The target for KLaZr2O6 (I-42m) is a volume per atom of 13.20 Å³, within 0.02 Å³. The setting to find is the pressure, and LDA calculations in GPAW 26.7.0 are used for it. The choice is limited to 0, 1.5, 3 and 4.5 GPa. Settings in between can't be run.

A first run at 4.5 GPa comes out at 12.90 Å³. We are too low at the moment. Since pressure lowers the volume per atom, 3 GPa is the sensible next step. It comes out at 13.00 Å³. The linear estimate from the last two runs is about 0.0 GPa. The closest available setting is 0 GPa, and it gives 13.21 Å³. That is within the tolerance, so the search stops here.

For reference, the full set of runs in the order they were done:

| pressure (GPa) | volume per atom (Å³) |
|---|---|
| 4.5 | 12.90 |
| 3 | 13.00 |
| 0 | 13.21 |